We want the biaxial strain in the (0001) plane that brings the mean nearest-neighbour distance of MgZn3O4 (P3m1) to 1.9638 Å. A deviation of up to 0.0006 Å is accepted. The runs use rigid-ion Morse, in LAMMPS 22 Jul 2025. Runs are only possible at -1, -0.5, 0, +0.5 and +1 %.

A first calculation at 0 % gives 1.9666 Å. The result so far is too high. Physics gives a guide here: stretching a crystal usually moves its atoms apart. Following it, we choose -0.5 % and obtain 1.9636 Å.

That is close enough to 1.9638 Å. The search stops after two runs. If the runs are interpolated, exactly 1.9638 Å falls at about -0.467 %.